The target was a refractive index at 589 nm with excitons of 2.172, within 0.010, and the candidates were 9 crystals with the cubic perovskite structure. I calculated them one at a time with HSE06+BSE in VASP 6.6.1. The geometries came from an earlier relaxation with HSE06.

The mean atomic mass of each candidate was already known and is listed below.

```
candidate,mean atomic mass (u)
LaAlO3,43
YGaO3,41
CaSiO3,23
SrSiO3,33
LaGaO3,51
LuGaO3,59
BaZrO3,55
BaSnO3,61
LuAlO3,50
```

Among crystals with the cubic perovskite structure, earlier results showed mean atomic mass and refractive index at 589 nm with excitons mostly rising together: a higher mean atomic mass usually meant a higher refractive index at 589 nm with excitons. This guided the choice.

My first pick was LuGaO3, with a result of 2.261.

Too high, so I moved to a lower mean atomic mass and tried LuAlO3, whose mean atomic mass is 50 u. The result was 2.175.

With this crystal inside the tolerance, the search was complete after two runs.